For 8 crystals of space group Imm2, the effective hole mass is not yet known. The crystal that reaches 1.32 mₑ, within 0.04 mₑ, is located by calculating the candidates successively with TASK in VASP 6.6.1. The crystal structures had previously been relaxed with r2SCAN, and these calculations were made on the relaxed structures.

Listed below is the band gap of each candidate, as found in earlier calculations.

| candidate | band gap (eV) |
|---|---|
| Na2LiLu3Rh3Sb3 | 0.64 |
| ZnCdHgTe3 | 1.14 |
| Ga2InSb3 | 0.46 |
| NaLi2Lu3Rh3Sb3 | 0.81 |
| Ga2Se2S | 2.64 |
| ZnCdHgS3 | 1.85 |
| Al2Se2S | 3.68 |
| ZnCdHgSe3 | 1.21 |

The choice follows a trend seen in earlier results for crystals of space group Imm2, in which a larger band gap mostly goes with a larger effective hole mass.

For Na2LiLu3Rh3Sb3, the first candidate, the calculation yields 0.14 mₑ. As the result falls short of the target, the next candidate should have a larger band gap. Al2Se2S, with 3.68 eV, gives 1.33 mₑ. This crystal therefore meets the requirement, and the search ends.